Search among crystals that contain bismuth for a target maximum zone-centre phonon frequency without LO shift

The maximum zone-centre phonon frequency without LO shift of 9 crystals that contain bismuth is calculated one by one with MACE-MPA-0+D3(BJ) in MACE until one comes to 683.1 cm⁻¹ within 20.0 cm⁻¹. The mean atomic mass is already known for each candidate:

| candidate | structure | mean atomic mass (u) |
|---|---|---|
| Bi2Te2S | R3m | 141 |
| LiZr2BiO6 | Pmm2 | 49 |
| Ca2ScBiO6 | R-3 | 43 |
| LiBiO3 | R-3c | 53 |
| AlFeBi2O6 | R3 | 60 |
| Ta2InBiSe8 | P2 | 110 |
| Bi2IBrO2 | P4mm | 109 |
| LiBiO2 | P4mm | 62 |
| Bi4Te4SeS | C2/m | 146 |

In earlier results for crystals that contain bismuth, those whose mean atomic mass is higher mostly have a lower maximum zone-centre phonon frequency without LO shift. The selection follows this rule, restricted to crystals that contain bismuth. The first candidate is Ta2InBiSe8, with a maximum zone-centre phonon frequency without LO shift of 195.6 cm⁻¹. Below target, so a lower mean atomic mass is needed. Ca2ScBiO6, at 43 u, gives 685.9 cm⁻¹. This crystal is the one sought, and the search ends after two runs.